### Finding the strain along [110] under uniaxial stress that gives ZnSe (zinc blende) a chosen density

This example asks at which strain along [110] under uniaxial stress the density of ZnSe (zinc blende) equals 5.31 g/cm³, to within 0.01 g/cm³. We answer it by calculations in VASP with PBEsol. Calculations are available only at the following settings: 0, +1.5, +3 and +4.5 %.

The first run, at 0 %, gives 5.35 g/cm³. The value so far is too high. Since stretching a crystal usually lowers its density, the next setting should lie on the side this indicates, so we try +3 %. It gives 5.29 g/cm³. If we draw a straight line through the last two results, it meets the target near +2.0 %. We run at +1.5 %, the closest setting available, and obtain 5.32 g/cm³. The result lies within the tolerance, so no further runs are needed.